The change in volume per atom of C (diamond) should come to −2.017 %, within 0.100 %. Runs with PBE+D3(BJ) in CP2K search for the pressure that gives it. The only available settings are 3, 6, 9 and 12 GPa.

The first run, at 6 GPa, gives −1.325 %.
This is above the target. With a single run the direction is unclear, so 9 GPa is tried next: −1.959 %.
The target, −2.017 %, is reached within tolerance, so the search ends here after two runs.